At which share of Se replaced by Te does Bi2SeO2 (I4/mmm) have a distance to the site's neighbours of 3.531 Å, within 0.002 Å? To be answered by r2SCAN+D3(BJ)+SOC calculations in the unnamed plane-wave code. Runs are available only at 0, 7.69, 12.5 and 20 %.

Run 1, at 7.69 %: 3.565 Å. To see which way to go from a value that is too high, run at 12.5 %. It gives 3.567 Å. Reverse direction, to 0 %: 3.531 Å. This is within the tolerance around the target of 3.531 Å, so the search ends here after three runs.